Finding the strain along [001] under uniaxial stress that gives Ti3IrSi4 (Pm) the volume per atom I want

To find the strain along [001] under uniaxial stress at which Ti3IrSi4 (Pm) has a volume per atom of 13.72 Å³ (within 0.01 Å³), I ran a series of LDA calculations with SIESTA 5.4.2. The choice is restricted to -3, -2, -1 and 0 %, since those are the only settings at which runs can be made.

Starting at 0 %, the calculation yields 13.88 Å³. At this point the result is too high. We know that stretching a crystal usually gives it more volume, so the search moves to −1 %, and that run gives 13.82 Å³. Following a linear estimate based on the last two runs, the target lies near −2.7 %. The nearest available choice, −3 %, gives 13.72 Å³. That falls within the tolerance, so no further runs are needed.